**Matching the density of states near the Fermi level of BaTl2 (P6_3/mmc) to a goal through the thickness of a film with (10-10) faces**

The question here is at which thickness of a film with (10-10) faces the density of states near the Fermi level of BaTl2 (P6_3/mmc) reaches 0.67 states/eV per atom, within 0.03 states/eV per atom. We answer it with LDA calculations in SIESTA. The atomic positions and cell shapes were relaxed in advance, using PBEsol. The available settings are limited to 4.5, 9.1, 13.6 and 18.2 Å.

Starting at 9.1 Å, the result is 1.05 states/eV per atom. Since the value is too high and one run shows no direction, we add a run at 13.6 Å. It comes out at 0.84 states/eV per atom. The change helped but fell short, so we continue in the same direction to 18.2 Å, which yields 0.67 states/eV per atom. This is close enough to the target, and no further runs are needed.